For 10 crystals that contain niobium, the bulk modulus is computed candidate by candidate with PET-OMat-S in UPET 0.3.1 until one reaches 266.23 GPa within 3.00 GPa.

The formation energy of the candidates, known from previous calculations, is listed below.

```
candidate    structure  formation energy (eV/atom)
TaNbS8            P422                       -0.55
TiNb7N8           P2/m                       -1.03
Ti2NbVCr2N6      P-3m1                       -1.06
Nb5VN3              Cm                       -0.88
TiNbCo4           R-3m                       -0.23
Zr2Nb3N5        I4/mmm                       -1.27
TiNbAl2Pt4      P4/mmm                       -0.81
NbN          rock salt                       -0.90
Ta2NbC3          P-6m2                       -0.43
TaNbMo2           C2/m                       -0.08
```

The selection is guided by earlier results for crystals that contain niobium: in these, the bulk modulus mostly falls as the formation energy rises.

1. Initial candidate: TiNbCo4, with 193.75 GPa.
2. The last value lies below the target. Moving to a lower formation energy, TaNbS8 (-0.55 eV/atom) is calculated, and 63.10 GPa is obtained.
3. The result for TaNbS8 moved away from the target, contrary to the rule of thumb, indicating that formation energy is not the only factor. To raise the value toward the target, we move to a lower formation energy with Zr2Nb3N5, whose formation energy is -1.27 eV/atom. Its result is 265.36 GPa.

This is the crystal that was sought, and the search ends.